### Selecting among crystals that contain gallium by their band gaps

I ask which of 11 crystals that contain gallium has a band gap of 2.112 eV, within 0.100 eV, and calculate the band gap one candidate at a time with optB86b-vdW in VASP. The geometries come from an earlier relaxation with r2SCAN, not from the method used for the properties. For guidance, the table below gives the known mean atomic mass of each candidate.

```
candidate,mean atomic mass (u)
GaSb (zinc blende),95.7
ScGaN2 (P3m1),35.7
ScGaSiGeO7 (P1),29.8
Al3Ga5As8 (Cm),64.3
GaHO2 (Pmn2_1),25.7
Ga3In3Sb2As2P2 (Pmm2),84.1
GaCu2Ag4Sn (Amm2),93.4
AlGa3P4 (R3m),45.0
Al5GaAs6 (P3m1),54.5
AlGa2As3 (P3m1),65.2
ZnAlGaSe4 (I-4),68.3
```

In earlier results for crystals that contain gallium, candidates with a higher mean atomic mass mostly showed a smaller band gap. I choose the next candidate accordingly.

I start with GaHO2, whose band gap comes out as 3.426 eV. With the result above the target, I move to AlGa3P4, whose mean atomic mass of 45.0 u is higher. The calculation gives 1.561 eV. Following a straight line through the last two results, the target should lie near a mean atomic mass of 39.3 u. The closest remaining candidate, ScGaN2 at 35.7 u, gives 2.123 eV. This crystal matches the target of 2.112 eV within the tolerance, so it is the one I was looking for. The search took three runs.